# Progress on screening crystals that contain oxygen by volume per atom

The task is to pick out, from 12 crystals that contain oxygen, one with a volume per atom of 10.5 Å³ within 0.2 Å³. The candidates are calculated singly with PBEsol in the unnamed code. The mean atomic mass is already known for every candidate and is listed below.

| candidate | structure | mean atomic mass (u) |
|---|---|---|
| Sr2NiMoO6 | Fm-3m | 43 |
| Ba2TaBiO6 | R-3 | 76 |
| HfO2 | R3 | 70 |
| MgZn7O8 | P3m1 | 38 |
| BiBrO | P4/nmm | 102 |
| CoO | wurtzite | 37 |
| LaTaO4 | Cmc2_1 | 64 |
| TiHgO3 | R-3c | 59 |
| SrHfO3 | cubic perovskite | 63 |
| La3Ni2O7 | I4/mmm | 54 |
| LiVC2O6 | R-3 | 18 |
| Zn4SO3 | Cmc2_1 | 43 |

We lean on earlier results for crystals that contain oxygen, in which a higher mean atomic mass mostly goes together with a larger volume per atom.

1. The search opens with LaTaO4. Its volume per atom is 13.5 Å³.
2. To bring the value down to the target, we chose a crystal with a lower mean atomic mass, namely Sr2NiMoO6 at 43 u. The result is 11.9 Å³.
3. A linear estimate from the last two results points to a mean atomic mass near 25 u. The nearest remaining candidate is LiVC2O6 (18 u), which gives 9.1 Å³.
4. The straight line through the last two results reaches the target at a mean atomic mass of about 30 u, so CoO, with 37 u, is next. It comes out at 10.6 Å³.

With that, we have found the crystal we wanted, and no further candidates need checking.